Target: a density of 4.889 g/cm³ ± 0.009 g/cm³ for Ga2AsP (P-4m2), by adjusting the biaxial strain in the (001) plane. Calculations: LDA, SIESTA 5.4.2. Runs are restricted to -3, -2, -1 and 0 %, and no other settings can be requested.

We start at 0 % and obtain 4.829 g/cm³.

Stretching a crystal usually lowers its density. With the value so far too low, the search continues at -2 %, which yields 4.941 g/cm³.

The last two runs, joined by a straight line, point to about -1.1 %. The closest setting we can use is -1 %, giving 4.884 g/cm³.

With this result inside the tolerance, the search is complete.

All runs from this page are collected below in the order they were carried out.

| strain (%) | density (g/cm³) |
|---|---|
| 0 | 4.829 |
| -2 | 4.941 |
| -1 | 4.884 |